This section describes a search over 11 crystals that contain selenium. The target is a mean nearest-neighbour distance of 2.42 Å, with a tolerance of 0.03 Å, and each mean nearest-neighbour distance is computed with r2SCAN in VASP 6.6.1, one candidate at a time. Each candidate's mean atomic mass is already available and is shown in the table.

```
candidate            mean atomic mass (u)
InPbSe2 (P4/mmm)                   119.99
BiSbTe2Se (Imm2)                   132.98
Al2GeSe (I-42d)                     51.39
Zn5Hg3SeS7 (P3m1)                   77.00
LiSbSe2 (P3m1)                      71.66
Al3CuAs2Se2 (P-4m2)                 56.53
Sn4Te2SeS (P2/m)                   105.13
Sc2GeTe2Se2 (Imm2)                  82.24
GaAuHg2Se3S (Cm)                   117.11
Co4Se3S5 (R3)                       52.75
Zn2TeSe (Pmc2_1)                    84.33
```

Among crystals that contain selenium, a higher mean atomic mass mostly goes with a larger mean nearest-neighbour distance, according to earlier results. This guided which candidate to try next.

The first candidate is InPbSe2, and its mean nearest-neighbour distance comes out as 3.02 Å. Too high, so we move to a lower mean atomic mass. The candidate Al3CuAs2Se2 has 56.53 u and gives 2.43 Å. This crystal therefore meets the requirement, which completes the search after two runs.